We want the pressure at which the mean nearest-neighbour distance of ScH4NF4 (I4/mcm) reaches 1.514 Å, within 0.001 Å, and we find it with PBE+D3(BJ) calculations in VASP. The runs are limited to 0, 2, 4 and 6 GPa, and nothing in between.

Our first try is at 0 GPa, and it comes out at 1.520 Å. Right now we are too high. Here the physics helps: pressure usually brings the atoms closer together. That points us to 2 GPa, which gives 1.514 Å. We are within the tolerance now, so we can stop. In total it takes two runs.